At which thickness of a film with (10-10) faces does the density of states near the Fermi level of FeTe (NiAs type) come to 1.239 states/eV per atom, within 0.020 states/eV per atom? We answer this with calculations using LDA in SIESTA 5.4.2. We took the crystal structures as relaxed beforehand with PBE. The settings available for the runs were 3.6, 7.1, 10.7 and 14.3 Å, and no others.

At 3.6 Å, the first calculation gives 1.833 states/eV per atom. With the first run at an extreme setting and its value too high, every remaining setting lies on one side of it. Of these, we take 7.1 Å next, and it gives 1.473 states/eV per atom.

Still short of the target after a step in the right direction, we move on to 14.3 Å and get 1.191 states/eV per atom. Between 7.1 Å and 14.3 Å the result crosses the target. At 10.7 Å, in that range, we get 1.245 states/eV per atom. The result is within the tolerance, so the search is complete after four runs in total.